Target in-plane stress of PbTiO3 (I4/m) by varying the biaxial strain in the (001) plane

Using UPET and PET-OMat-S, we sought the biaxial strain in the (001) plane at which the in-plane stress of PbTiO3 (I4/m) comes to 1.66 GPa, with a tolerance of 0.20 GPa. Runs are available only at -3, -1.5, +1.5 and +3 %.

The run at +1.5 % comes first and gives 0.92 GPa.

The value so far is too low. Since more stretching needs more tensile stress, the next setting is +3 %, which gives 1.77 GPa.

The result is within tolerance, which ends the search after two runs.